To find a crystal among 13 crystals of space group Pm that contain selenium with a mean nearest-neighbour distance of 2.689 Å (within 0.010 Å), candidates were calculated one after another at the PBE+D3(BJ) level using VASP. The previously known mean atomic masses of the candidates are collected in the following table.

```
candidate      mean atomic mass (u)
Mo2Sn2Se7S                    84.51
Re2SeS3                       91.26
Mo4Te7Se                     113.00
TiMoSe2S2                     60.98
HfSn3Se4S4                    81.56
Sb4Se3S3                      82.01
Hf2TeSeS2                    104.61
BiSb2AsTe3Se3                114.71
Nb4Te7Se                     111.98
ReWSe2S2                      98.69
Al4Se3S                       47.11
WMoSeS3                       75.82
W3MoTe4Se4                   122.81
```

For crystals of space group Pm that contain selenium, earlier results indicate that the mean nearest-neighbour distance is mostly larger where the mean atomic mass is higher. We use this to guide the choice.

A first calculation for Hf2TeSeS2 gives 2.605 Å. The value lies below the target, and the next candidate, BiSb2AsTe3Se3, has a higher mean atomic mass of 114.71 u. It yields 2.872 Å. On a linear estimate, the target should be met at a mean atomic mass near 107.79 u. Nb4Te7Se, with a mean atomic mass of 111.98 u, is the nearest of the remaining crystals and gives 2.757 Å. The search therefore concludes without finding a suitable crystal. According to the guiding rule and the values obtained so far, the mean atomic mass of the wanted crystal should lie between 104.61 u and 111.98 u, but every untried candidate lies outside this window. The nearest value, 2.757 Å, was found for Nb4Te7Se.